# Screening crystals of space group R3 that contain oxygen by elastic constant C44

Among 13 crystals of space group R3 that contain oxygen, we look for an elastic constant C44 of 72 GPa within 1 GPa, running PBEsol calculations in the unnamed plane-wave code for one candidate at a time. The candidates and their mean nearest-neighbour distances, known from earlier calculations, appear in the table.

| candidate | mean nearest-neighbour distance (Å) |
|---|---|
| ScAlGa2O6 | 1.9205 |
| Ni3SO6 | 1.7867 |
| TiIn3O6 | 2.0525 |
| Lu2AlGaO6 | 1.9929 |
| Ti2AlCuO6 | 1.8968 |
| Li4TaNb2BiO12 | 1.9501 |
| ScAlIn2O6 | 1.9859 |
| ScAlBi2O6 | 2.0322 |
| Mg2SiGeO6 | 1.8525 |
| LuAlIn2O6 | 2.0016 |
| La4Y2O9 | 2.3256 |
| LaScAlGaO6 | 1.9815 |
| ZnCdSn2O6 | 2.0608 |

Among crystals of space group R3 that contain oxygen, a larger mean nearest-neighbour distance mostly goes with a lower elastic constant C44, according to earlier results. The search uses this to pick candidates.

We start with ScAlIn2O6, which gives 75 GPa. The last value lies above the target, so the next candidate needs a larger mean nearest-neighbour distance. We choose LuAlIn2O6 (2.0016 Å), which gives 72 GPa. This is the crystal in question, and the search ends after two runs.